Among 10 crystals of three elements, I looked for one with a net spin moment per atom of 1.71 μB, within 0.09 μB, calculating one at a time with r2SCAN in the unnamed plane-wave code. Before these calculations, I relaxed the structures with PBE.

I have listed the density of states near the Fermi level for every candidate below, as known from earlier calculations.

```
candidate  structure  DOS within 0.2 eV of the Fermi level (states/eV per atom)
InCo2Sb         P2_1                                                       0.40
SmHfSi        I4/mmm                                                       1.68
Fe2Co3Pt3        R3m                                                       0.80
Fe4Co3Ni       Im-3m                                                       0.79
TiTaO4         P-4m2                                                       0.35
Fe2Co3Ni3       Pmmm                                                       0.71
Ni3Ru3P4        Pmm2                                                       0.37
Mn2WB4          Immm                                                       0.29
MnFeCo          I4mm                                                       0.74
Co3Ni2Pd2        R3m                                                       0.92
```

For crystals of three elements, previous results suggest that the density of states near the Fermi level and the net spin moment per atom mostly rise together. Candidates with a higher density of states near the Fermi level should therefore have a larger net spin moment per atom, and I chose on that basis. First up was MnFeCo, with a result of 2.52 μB. Since the result was too high, I moved to a crystal with a lower density of states near the Fermi level, TiTaO4 (0.35 states/eV per atom), and got 0.16 μB. A linear estimate from the last two results gives a density of states near the Fermi level of about 0.61 states/eV per atom. The nearest candidate still left was Fe2Co3Ni3 (0.71 states/eV per atom), which gave 1.66 μB. That matches the target of 1.71 μB, so the search among the crystals ended here after three runs.